We look for the share of Sr replaced by La at which Sr (fcc) has a bulk modulus of 23 GPa (to within 1 GPa), using PBEsol in VASP. Runs can be performed at 0, 50, 75 and 100 %, but not at any intermediate setting.

A first run at 100 % gives 27 GPa. A value that is too high at an end setting leaves only one direction open. Moving that way, we try 75 % next and find 23 GPa. This lies within the tolerance, which completes the search.